# Locating a required density of states near the Fermi level among films with (10-10) faces

This search aims to identify, among 10 films with (10-10) faces, one whose density of states near the Fermi level equals 0.819 states/eV per atom within 0.030 states/eV per atom. The density of states near the Fermi level of each candidate is computed individually with PBE in GPAW.

The mean nearest-neighbour distance of each candidate is known from earlier calculations and is listed below.

| candidate | crystal structure | film | mean nearest-neighbour distance (Å) |
|---|---|---|---|
| YSc3Pb2(10-10) | – | 9 Å, Y at the surface | 3.0276 |
| HfTa2C3(10-10) | P-3m1 | 11.1 Å | 2.1259 |
| GaSn(10-10) | NiAs type | 3.8 Å | 2.8528 |
| NbVC2(10-10) | R-3m | 5.3 Å | 1.9727 |
| Ti9Mo2(10-10) | – | 14 Å, Mo at the surface | 2.5887 |
| Fe2Ni(10-10) | P-3m1 | 7.0 Å | 2.4037 |
| Al5Mo(10-10) | P6_322 | 4.3 Å | 2.6508 |
| TiNbC2(10-10) | R-3m | 5.4 Å | 2.0194 |
| BaCu(10-10) | P6_3/mmc | 7.8 Å | 2.8461 |
| NiPdBi2(10-10) | P-3m1 | 3.7 Å | 2.6951 |

Earlier results show a trend for films with (10-10) faces: those with a larger mean nearest-neighbour distance mostly have a higher density of states near the Fermi level. Candidates are chosen with this in mind.

For Al5Mo(10-10), the first candidate, the result is 0.681 states/eV per atom.

To bring the result up, a candidate with a larger mean nearest-neighbour distance is needed. The next calculation is for BaCu(10-10), with a mean nearest-neighbour distance of 2.8461 Å, and gives 0.830 states/eV per atom.

This satisfies the tolerance, so the crystal is the one sought. The search required two runs in total.